**Target uniaxial stress of Si (I4_1/amd) and the corresponding strain along [110] under uniaxial stress**

The aim is to establish, by PBE calculations in CP2K, the strain along [110] under uniaxial stress at which the uniaxial stress of Si (I4_1/amd) equals 3.128 GPa to within 0.400 GPa. Runs are limited to -2.4, -1.2, +1.2 and +2.4 %, and no intermediate settings are available.

We began at −2.4 %, which gives −5.958 GPa. It is known that more stretching needs more tensile stress. As the present value is too low, the next run uses −1.2 %, which returns −2.845 GPa. On a linear estimate the target lies at roughly +1.1 %, so the next run was at +1.2 %. It gives 1.999 GPa. That was in the right direction but short of the target. Going further, to +2.4 %, gives 3.940 GPa. The target of 3.128 GPa falls between the results for the neighbouring settings +1.2 % and +2.4 %. Neither is within tolerance, so the search closes with no setting found. The best available is +2.4 % at 3.940 GPa, and a straight-line estimate puts the target near +1.9 %.